## Dependence of the density of Mo2TeSe2S (Pm) on strain along [010] under uniaxial stress

Calculations with PET-OMat-S+D3(BJ) in UPET 0.3.1 serve to find the strain along [010] under uniaxial stress that brings the density of Mo2TeSe2S (Pm) to 7.04 g/cm³, to within 0.01 g/cm³. Calculations are available only at -3, -2, -1 and 0 %, so the answer must be chosen from these settings.

The search begins at 0 % with a value of 6.96 g/cm³. The value so far is too low. Since stretching a crystal usually lowers its density, the next run uses −1 %, which gives 7.00 g/cm³. The last two points, joined by a straight line, meet the target at roughly −2.0 %. The closest available setting is −2 %, with a result of 7.04 g/cm³. This meets the target of 7.04 g/cm³ within the tolerance, and no further runs are needed.